**Selecting a crystal from films with (010) faces by its minimum direct gap**

In this protocol the minimum direct gap of 14 films with (010) faces is calculated one crystal after the other with r2SCAN in the unnamed plane-wave code until one of them reaches 1.789 eV within 0.100 eV. Values of the mean nearest-neighbour distance from earlier calculations are available for all candidates and are listed below.

```
candidate           crystal structure    film  mean nearest-neighbour distance (Å)
NaCdSb(010)                      Pnma  11.8 Å                               2.9591
Na3Ag2Cl5(010)                   Immm  11.0 Å                               2.7447
LaTaO4(010)                      P2/c  11.3 Å                               1.9803
TaAlO4(010)                      Pbcn  16.9 Å                               1.8506
ScAlIn2N4(010)                     Cm   5.1 Å                               1.9547
CdPbAsP(010)                       Cc   8.6 Å                               2.5877
Ag2S3(010)                       Fdd2  12.3 Å                               2.2294
ScAlN2(010)                    Pna2_1   6.8 Å                               1.8825
Li3AlGa2Se3S3(010)                 Cm  16.5 Å                               2.4099
La5As4P(010)                     Immm   6.1 Å                               2.9593
La2SeNF(010)                     C2/m   8.1 Å                               2.4084
Mg4ZnO5(010)                     Immm   8.4 Å                               2.0937
Sc2TiSiO7(010)                     Cm   4.3 Å                               1.7690
Al3Ga3Sb2As4(010)                  Cm  12.5 Å                               2.4827
```

In earlier results for films with (010) faces, those with a larger mean nearest-neighbour distance have mostly shown a smaller minimum direct gap, and the selection of candidates relies on this.

The calculation for Mg4ZnO5(010), the first candidate, yields 3.401 eV.

The result is above the target, so we continue with Al3Ga3Sb2As4(010), a candidate with a larger mean nearest-neighbour distance (2.4827 Å), and obtain 1.149 eV.

The straight line through the last two results hits the target near 2.3721 Å in mean nearest-neighbour distance. Of the crystals left, La2SeNF(010) is nearest, with 2.4084 Å. It comes out at 2.194 eV.

From the last two results on a straight line, the target lies at about 2.4372 Å in mean nearest-neighbour distance. The run on Li3AlGa2Se3S3(010) (2.4099 Å) gives 1.693 eV.

This lies within the tolerance around the target of 1.789 eV, so this crystal is the one sought, found after four runs.